## Search among crystals of space group Pm that contain sulfur for a specified value of the net spin moment per atom

Which of 9 crystals of space group Pm that contain sulfur has a net spin moment per atom of 0.13 μB, to within 0.01 μB, is determined by calculating one candidate after another with PBE+D3(BJ) in GPAW.

Values of density of states near the Fermi level from earlier calculations are given below for all candidates.

```
candidate  DOS within 0.2 eV of the Fermi level (states/eV per atom)
NbVS4                                                          0.597
TiVSe3S                                                        0.523
HfVSe3S                                                        0.450
VAlSe2S2                                                       0.405
VGaSe2S2                                                       0.478
ZrVSe2S2                                                       0.482
VSnSe2S2                                                       0.470
VSnSe3S                                                        0.511
ReWTe2S2                                                       0.436
```

Earlier results for crystals of space group Pm that contain sulfur show that those with a higher density of states near the Fermi level mostly have a larger net spin moment per atom. This was used to guide the choice of candidates.

1. A first calculation is performed for TiVSe3S and yields a net spin moment per atom of 0.16 μB.
2. Since the value is too high, the search moves to a lower density of states near the Fermi level. For VSnSe3S, with 0.511 states/eV per atom, 0.13 μB is obtained.

This crystal is thus the one sought, and no further candidates were calculated. In total, two runs were made.